The search concerns Pb2SeS (single layer): which biaxial strain in its plane gives a mean nearest-neighbour distance of 2.7379 Å, within 0.0010 Å? It is carried out with WC in GPAW 26.7.0. Runs are restricted to the settings -1.5, -0.75, 0, +0.75 and +1.5 %.

At 0 %, the first result is 2.7255 Å.

This lies below the target. For a second point, the run at -0.75 % gives 2.7311 Å.

A straight line through the last two runs reaches the target at about -1.66 %. The nearest available setting, -1.5 %, gives 2.7372 Å.

This result lies within the tolerance, so no further runs are needed. Total: three runs.